Biaxial strain in the (100) plane as a control parameter for the volume per atom of VSi2 (Fddd)

This protocol describes a search for the biaxial strain in the (100) plane at which the volume per atom of VSi2 (Fddd) equals 12.367 Å³ within 0.020 Å³. All runs use r2SCAN+rVV10 in VASP. The runs can only be carried out at the following settings: -1.5, -1, -0.5 and 0 %.

We begin with -1 %, which yields 12.265 Å³.

Known from physics: stretching a crystal usually gives it more volume. With the current value too low, the search moves to 0 % and obtains 12.471 Å³.

A straight line through the two latest points gives about -0.50 %. We run the nearest available setting, -0.5 %, and get 12.368 Å³.

This lies within the tolerance around the target of 12.367 Å³, so the search ends after three runs.